### Searching silver-doped crystals for a wanted substitution energy

Using PBEsol in VASP, the substitution energy was calculated for one candidate at a time, to find which of 13 silver-doped crystals reaches 9.00 eV, within 0.40 eV.

The table lists the distance to the site's neighbours of the candidates, as obtained in earlier calculations.

| candidate | crystal structure | defect | mean distance to neighbours (Å) |
|---|---|---|---|
| In2CdSe4 | P-42m | Ag-doped, cell of 28 atoms | 2.584 |
| TiSiO4 | Cmmm | Ag-doped, cell of 24 atoms | 2.043 |
| SrMg2Sb2 | P-3m1 | Ag-doped, cell of 30 atoms | 2.864 |
| Zn7Mo | Fm-3m | Ag-doped, cell of 32 atoms | 2.732 |
| SiO2 | C2/c | Ag-doped, cell of 24 atoms | 2.013 |
| HfTiC | Cmmm | Ag-doped, cell of 24 atoms | 2.226 |
| TiPt3 | Cu3Au type | Ag-doped, cell of 32 atoms | 2.778 |
| Cu2ZnSnSe4 | I-42m | Ag-doped, cell of 32 atoms | 2.563 |
| Cu3AsS4 | P-43m | Ag-doped, cell of 32 atoms | 2.446 |
| Ti2Cu | I4/mmm | Ag-doped, cell of 27 atoms | 2.780 |
| SiGeO4 | C222_1 | Ag-doped, cell of 24 atoms | 1.950 |
| CdCu2SnTe4 | I-42m | Ag-doped, cell of 32 atoms | 2.716 |
| ZrTi2PtSi4 | Pm | Ag-doped, cell of 32 atoms | 2.690 |

The choice is guided by earlier results for silver-doped crystals. In these, crystals with a larger distance to the site's neighbours mostly have a lower substitution energy. Starting with Ag-doped SiO2, the calculated substitution energy is 12.02 eV. Since the value is too high, the next candidate should have a larger distance to the site's neighbours. That is Ag-doped HfTiC, at 2.226 Å, and it yields 2.74 eV. Drawing a straight line through the two most recent results gives a distance to the site's neighbours of roughly 2.082 Å. Among those left, Ag-doped TiSiO4 (2.043 Å) is nearest, and its result is 9.22 eV. That matches the target of 9.00 eV, and the search ends with this crystal.